For Ru (hcp), the pressure that gives a mean nearest-neighbour distance of 2.655 Å within 0.003 Å is determined with GFN1-xTB, using tblite. Runs are restricted to 0, 4, 8, 12 and 16 GPa.

The first run, at 0 GPa, gives 2.686 Å.

Because pressure usually brings the atoms closer together, and the value so far is too high, the search was moved to 4 GPa. A value of 2.671 Å was found.

A straight line through the last two runs reaches the target at about 8.3 GPa. The nearest available setting, 8 GPa, gives 2.657 Å.

The tolerance is met, and the search is concluded after three runs.